To pin down the biaxial strain in the (001) plane at which BAs (zinc blende) had a band gap of 0.92 eV, within 0.03 eV, a series of LDA (VWN) runs was made in FLEUR MaX-R8.1. The calculations started from structures that had already been relaxed with PBEsol. Only a fixed set of settings was available for the simulations: 0, +1, +2 and +3 %.

A first calculation at 0 % yielded 1.13 eV.

The first run had used the setting at one end of the range, and its value came out too high. That left only settings on one side, so the next run used +1 %, which gave 0.92 eV. The value was within the tolerance of the target, which ended the search after two runs.